The aim is to find which of 9 crystals that contain oxygen has a volume per atom of 12.4 Å³, to within 0.2 Å³. The volume per atom is calculated for one candidate at a time with SevenNet-l3i5+D3(BJ) in SevenNet.

The mean atomic mass of each candidate is already known and is listed below.

```
candidate                  mean atomic mass (u)
Zn3GaInO6 (R3m)                           43.33
ZrTi2O6 (Immm)                            31.44
SnSiO4 (F222)                             35.13
BiOF (Fddd)                               81.33
Na2NbBiO6 (R3)                            44.39
MgTiO3 (cubic perovskite)                 24.03
BaPbSO (R3m)                              98.15
ZrTiPb2O6 (Pmm2)                          64.95
Zn4SiGeO8 (I-4)                           35.02
```

For crystals that contain oxygen, previous results suggest that the volume per atom is mostly larger when the mean atomic mass is higher, and the candidates are chosen with this in mind.

The first calculation, for BiOF, gives a volume per atom of 15.5 Å³.

The value is above the target. The next candidate has a lower mean atomic mass: ZrTiPb2O6, at 64.95 u, which gives 14.0 Å³.

The last two results, joined by a straight line, reach the target at a mean atomic mass of approximately 47.48 u. The next candidate is therefore Na2NbBiO6 (44.39 u), giving 12.7 Å³.

On a linear estimate, the target corresponds to a mean atomic mass near 39.65 u. Among the remaining crystals Zn3GaInO6 is closest, at 43.33 u, and its result is 12.4 Å³.

With this result the crystal sought has been found, and the search ends.